# Selecting from crystals of space group P-3m1 by maximum atomic spin moment

Among 10 crystals of space group P-3m1, we look for one with a maximum atomic spin moment of 0.822 μB, within 0.100 μB. The maximum atomic spin moment is calculated with LDA in SIESTA 5.4.2 for one candidate after another. The atomic positions and cell shapes come from an earlier relaxation with PBE.

We start from values of density of states near the Fermi level that were already calculated for every candidate:

```
candidate   DOS within 0.2 eV of the Fermi level (states/eV per atom)
Cu2Ru3                                                          1.590
MnCo2RuSi2                                                      0.566
MnCo2RuGe2                                                      0.520
Co2Ru3                                                          1.583
MnCo2RuPb2                                                      0.585
CoCu                                                            0.636
MnNi2O3                                                         0.935
MnZnTe2                                                         0.474
FeNi2O3                                                         1.259
CoAg                                                            0.646
```

A useful guide comes from earlier results for crystals of space group P-3m1. Those with a higher density of states near the Fermi level mostly have a smaller maximum atomic spin moment, so we pick candidates with this in mind.

First we calculate MnNi2O3 and find 3.930 μB. The value lies above the target. Moving to a higher density of states near the Fermi level, we calculate Cu2Ru3, whose density of states near the Fermi level is 1.590 states/eV per atom, and get 0.214 μB. The last two results, joined by a straight line, reach the target at a density of states near the Fermi level of roughly 1.483 states/eV per atom. Co2Ru3, with 1.583 states/eV per atom, is the nearest candidate left, and its result is 0.646 μB. The value lies below the target. Moving to a lower density of states near the Fermi level, we calculate FeNi2O3, whose density of states near the Fermi level is 1.259 states/eV per atom, and get 3.564 μB. With four runs completed, the search has found nothing, and it is worth seeing why it stops. The rule guiding the search, applied to the results so far, calls for a density of states near the Fermi level between 1.259 states/eV per atom and 1.583 states/eV per atom when aiming at 0.822 μB. No untried candidate falls between those values. The closest we came was 0.646 μB, for Co2Ru3.